Goal: one of 16 crystals that contain scandium with a band gap of 2.7 eV, within 0.2 eV. Candidates are calculated singly with r2SCAN in the unnamed plane-wave code. The crystal structures used here had been relaxed beforehand with PBE.

Below, each candidate is listed with its mean atomic mass, which I already have.

| candidate | structure | mean atomic mass (u) |
|---|---|---|
| YSc7N8 | C2/m | 32.2 |
| Sc3Ga2N5 | I4/mmm | 34.4 |
| Sc4Al3InN8 | C2/m | 30.5 |
| ScNbInC | P6_3mc | 66.2 |
| Sc3InN4 | C2/m | 38.2 |
| Sc3Al2N5 | Immm | 25.9 |
| ScNbPb2O6 | Pmm2 | 64.8 |
| Na3ScCl6 | P2_1/c | 32.7 |
| Sc2O3 | Ia-3 | 27.6 |
| ScZn2AuPd4 | R-3m | 99.8 |
| ScZr2V | Pmm2 | 69.6 |
| Sc3GaInN5 | Cm | 38.9 |
| ScTlTeSe | R3m | 114.0 |
| ScAlN2 | Pmn2_1 | 25.0 |
| ScHf2V | Pmm2 | 113.2 |
| Y2ScAlN4 | Cm | 38.2 |

The choice follows what earlier results show for crystals that contain scandium, namely that the band gap tends to fall as the mean atomic mass rises.

My first run is for Sc3GaInN5, and the result is 1.9 eV. That is too low, so I take a crystal with a lower mean atomic mass next: ScAlN2, whose mean atomic mass is 25.0 u. It gives 2.8 eV. This is the crystal I was looking for, so the search ends here.